Here the candidates are 10 films that contain tin, and the target is an ionisation energy of 6.735 eV within 0.100 eV. We compute it with HSE06@PBE in GPAW for one crystal at a time. We did not relax the structures again, since they had already been relaxed with LDA. Earlier calculations give the band gap of each candidate, as listed in the table below.

| candidate | crystal structure | film | band gap (eV) |
|---|---|---|---|
| SnSiO4(010) | Cmmm | 9.6 Å | 3.2 |
| MgSn2Br6(10-10) | P-31m | 18.2 Å | 2.6 |
| GeSnS2(010) | Cm | 7.7 Å | 1.2 |
| Si2Ge3Sn(010) | Imm2 | 6.0 Å, H-capped | 1.7 |
| ZnSnP2(110) | I-42d | 7.9 Å | 1.3 |
| MgSnO3(11-20) | R-3 | 10.5 Å | 3.1 |
| Ba2SnO4(001) | I4/mmm | 19.8 Å | 4.1 |
| NaSnP(11-20) | P6_3mc | 3.8 Å | 1.2 |
| MgCd2Sn3O9(0001) | – | 15 Å, Mg at the surface | 3.3 |
| ZnCd2Sn3O9(0001) | – | 15 Å, Zn at the surface | 3.2 |

Among films that contain tin, a larger band gap has so far mostly gone with a higher ionisation energy. This guides the choice of the next candidate.

1. The first candidate is NaSnP(11-20), and its ionisation energy comes out as 4.128 eV.
2. The result is below target, so MgSnO3(11-20), with a larger band gap of 3.1 eV, is next. It gives 8.086 eV.
3. A linear estimate from the last two points suggests a band gap near 2.5 eV. The closest remaining candidate is MgSn2Br6(10-10), at 2.6 eV, which gives 6.195 eV.

At this point the search has to stop. We were aiming for 6.735 eV, and the rule we followed, together with what the calculations gave, narrows the band gap to between 2.6 eV and 3.1 eV. No untried candidate sits in that interval. Of all three runs, the one for MgSn2Br6(10-10) came nearest, at 6.195 eV.